We search for the thickness of a film with (110) faces at which the ionisation energy of InP (zinc blende) reaches 5.378 eV within 0.004 eV, using LDA calculations in GPAW. All calculations use structures that we first relax with PBE. The available settings are limited to 4.2, 6.3, 8.4 and 10.5 Å.

Our starting point is 8.4 Å, with a result of 5.366 eV. The result lies below the target, so we probe 4.2 Å to see which way the value moves. This run gives 5.534 eV. We narrow the range between 4.2 Å and 8.4 Å with a run at 6.3 Å, which yields 5.377 eV. This lies within the tolerance of the target, and the search ends here.